# Finding the thickness of a film with (11-20) faces that gives TiO (WC type) the wanted density of states near the Fermi level

This search looks for the thickness of a film with (11-20) faces that gives TiO (WC type) a density of states near the Fermi level of 1.15 states/eV per atom, within 0.02 states/eV per atom. All runs use LDA in SIESTA 5.4.2. Before these calculations, all structures were relaxed with PBEsol. The available settings are 4.2, 5.6, 7 and 8.4 Å, and no others can be run.

Starting at 8.4 Å, we get 0.77 states/eV per atom. The first run already used the setting at one end of the range, and the result came out too low. That leaves only the settings on one side, so the next run uses 7 Å, which gives 0.88 states/eV per atom.

The step helped but did not get us there, so we push on to 5.6 Å, which gives 0.98 states/eV per atom. The last step went the right way but not far enough, so we go further, to 4.2 Å. It gives 1.14 states/eV per atom. This is close enough to the target of 1.15 states/eV per atom, which ends the search after four runs.